# Biaxial strain in the (001) plane required for a target mean nearest-neighbour distance in SiGe (P2/c)

This entry documents a search for the biaxial strain in the (001) plane at which SiGe (P2/c) attains a mean nearest-neighbour distance of 2.5100 Å (tolerance 0.0009 Å), using PET-MAD-S 1.6 in UPET 0.3.1. The search is restricted to the computed settings, namely 0, +1.5, +3 and +4.5 %.

The first run, at +3 %, gives 2.5159 Å. As stretching a crystal usually moves its atoms apart, and the value obtained so far was too high, the search continued with +1.5 %. The result was 2.5098 Å.

This value lies within the tolerance of the target, and the search stops after two runs. An interpolation between the runs places the exact value of 2.5100 Å near +1.55 %.